# Finding a crystal with a chosen effective electron mass among crystals that contain oxygen

Which of these 8 crystals that contain oxygen has an effective electron mass of 0.320 mₑ, within 0.040 mₑ? We find out by running LDA+U in SIESTA 5.4.2 on one candidate at a time. Before these calculations, we relax the crystal structures with a different method, r2SCAN. Earlier calculations tell us the band gap of all the candidates. Let us write them down.

```
candidate                  band gap (eV)
Ge3SnO8 (C2/m)                     1.024
MgSn2O5 (Cmcm)                     1.860
MgTiO3 (P4mm)                      3.203
TiGe3O8 (C2/m)                     1.947
Al2Cu2S3O (Pm)                     0.868
ZrTiPb2O6 (Pmm2)                   2.311
SiO2 (P6_3/mmc)                    6.024
PbZrO3 (cubic perovskite)          2.238
```

Among crystals that contain oxygen, a larger band gap mostly goes with a larger effective electron mass, judging by earlier results. That guides our choice here.

The first candidate is Ge3SnO8, which gives 0.199 mₑ. That lands too low. We choose MgSn2O5, which has a larger band gap of 1.860 eV, and get 0.264 mₑ. Fitting a straight line to the last two results, we land at a band gap of roughly 2.580 eV. Among those left, ZrTiPb2O6 is closest with 2.311 eV, and it gives 0.317 mₑ. That is the one we want, so we stop the search after three runs.